We look for the biaxial strain in the (001) plane that brings the density of Y2C3N6 (C2/m) to 3.52 g/cm³, within 0.01 g/cm³, calculating each setting with PBEsol in SIESTA 5.4.2. Only the settings -2.4, -1.2, 0, +1.2 and +2.4 % are available, so the search is limited to these values.

We start at +2.4 % and get 3.46 g/cm³. The value so far is too low. Since stretching a crystal usually lowers its density, we move to 0 %, which gives 3.59 g/cm³. Following a straight line through the two latest results, the target should lie near +1.3 %. The run at +1.2 %, the nearest setting, gives 3.52 g/cm³. That is within the tolerance, and the search ends after three runs.